Finding the pressure that sets the density of ZnCdSe2 (P-4m2)

Question: at which pressure does the density of ZnCdSe2 (P-4m2) reach 5.99 g/cm³, within 0.03 g/cm³? We answer this with Stillinger-Weber calculations in LAMMPS 22 Jul 2025. The list of possible settings is fixed: 0, 2, 4 and 6 GPa. Runs at other settings are not possible.

Starting point: 0 GPa. This gives 5.55 g/cm³.

The last result is too low. The relevant physics is that pressure raises the density. 2 GPa lies on the side this suggests. Its result is 5.73 g/cm³.

From a linear estimate, the target lies at about 4.9 GPa. We pick 4 GPa, the nearest available setting, and get 5.90 g/cm³.

The last change helped but did not reach the target. We go further, to 6 GPa, and get 6.05 g/cm³.

4 GPa and 6 GPa are neighbours among the available settings. Their results bracket the target of 5.99 g/cm³. Neither result is close enough. The better of the two is 6 GPa, which gives 6.05 g/cm³. On a straight line between them, the target would sit at about 5.2 GPa.